Tuning the density of PdPt4 (R-3m) through the share of Pd replaced by Au

To find the share of Pd replaced by Au at which PdPt4 (R-3m) attains a density of 21.010 g/cm³, within 0.060 g/cm³, we performed a series of PBEsol calculations with SIESTA 5.4.2. Since runs are possible only at 0, 33.3, 66.7 and 100 %, the answer is restricted to these values.

The first calculation, at 0 %, gives 19.795 g/cm³. With the first run at the edge of the range giving too low a value, the search could continue in one direction only, and the run at 33.3 % then gave 20.234 g/cm³. A straight line through the last two results reaches the target at about 92 %. The nearest available setting is 100 %, which gives 21.040 g/cm³. This is close enough to the target of 21.010 g/cm³ to fall within the tolerance, which ended the search.